Using HSE06@PBE in GPAW, we look for the biaxial strain in the (001) plane that brings the minimum direct gap of Al4SiGeS10 (Pmn2_1) to 3.14 eV, within 0.01 eV. All crystal structures had been relaxed with PBE before these calculations were run. What we have to work with is a fixed set of settings, namely -0.8, 0, +0.8 and +1.6 %.

Our opening run at +1.6 % yields 3.00 eV. An extreme setting was tried first, and its value is too low. The search therefore moves to the remaining side, starting with +0.8 %, which yields 3.04 eV. From the last two runs, a straight line suggests about -1.20 %. So -0.8 % is next, being the nearest we have, and it comes out at 3.14 eV. That is close enough, and with three runs made the search is finished.